A target density among crystals of two elements

We look among 10 crystals of two elements for one whose density is 5.34 g/cm³, to within 0.40 g/cm³. Each candidate is calculated separately with r2SCAN in GPAW. Known beforehand, the mean atomic mass of the candidates:

| candidate | structure | mean atomic mass (u) |
|---|---|---|
| TaMo | R-3m | 138.4 |
| SrPt2 | cubic Laves | 159.3 |
| CsH | CsCl type | 67.0 |
| Ta3Mo5 | Pmmm | 127.8 |
| Rb2Te | antifluorite | 99.5 |
| TiGa | CsCl type | 58.8 |
| Al3Rh | Cu3Au type | 46.0 |
| ZrAg | CsCl type | 99.5 |
| PdO | P4_2/mmc | 61.2 |
| CsH | rock salt | 67.0 |

Among crystals of two elements, a higher mean atomic mass has mostly gone with a higher density in earlier results, so the search uses that.

1. Starting with TiGa, we get a density of 6.26 g/cm³.
2. Too high, so we go to a lower mean atomic mass: Al3Rh (46.0 u), which gives 5.34 g/cm³.

That fits, so the search stops with this crystal after two runs.